Which of 9 crystals of four elements has a maximum zone-centre phonon frequency without LO shift of 328.2 cm⁻¹, within 10.0 cm⁻¹? To find out, the maximum zone-centre phonon frequency without LO shift is calculated with PET-OMat-S in UPET, one candidate at a time.

What earlier calculations tell us about the bulk modulus of the candidates is summarised in this table.

| candidate | structure | bulk modulus (GPa) |
|---|---|---|
| Al3AsPN | Imm2 | 94.59 |
| TiAlNiRu | P4mm | 177.57 |
| CrFeBP | Pmn2_1 | 225.11 |
| TiTa2NbO8 | Cmm2 | 230.01 |
| Hg5TeSe3S | Imm2 | 40.00 |
| KIn2AsC | P4mm | 28.04 |
| TiTaNbSi6 | P2 | 164.34 |
| Ti5TaSi2C4 | P-3m1 | 192.71 |
| Zn3CdSeS3 | P3m1 | 60.77 |

Past results for crystals of four elements suggest that a higher bulk modulus mostly comes with a higher maximum zone-centre phonon frequency without LO shift. The search leans on that tendency when picking candidates.

1. The first candidate is Ti5TaSi2C4, and its maximum zone-centre phonon frequency without LO shift comes out at 666.4 cm⁻¹.
2. Since the value is above the target, the search moves to a crystal with a lower bulk modulus, namely KIn2AsC (28.04 GPa), which gives 323.7 cm⁻¹.

That is within the tolerance, so this crystal is the one the search was looking for, found after two runs.